The aim is the biaxial strain in the (001) plane that brings the in-plane stress of Si7Sn (Pm) to -1.93 GPa, within 0.20 GPa. Calculations with PBEsol in GPAW 26.7.0 answer this. Computations were restricted to -1, -0.5, +0.5 and +1 %.

Starting at -0.5 %, the result is -0.92 GPa. The current value is too high, and more stretching needs more tensile stress. Accordingly, -1 % is tried next and yields -1.91 GPa. This lies within tolerance, so the search stops after two runs.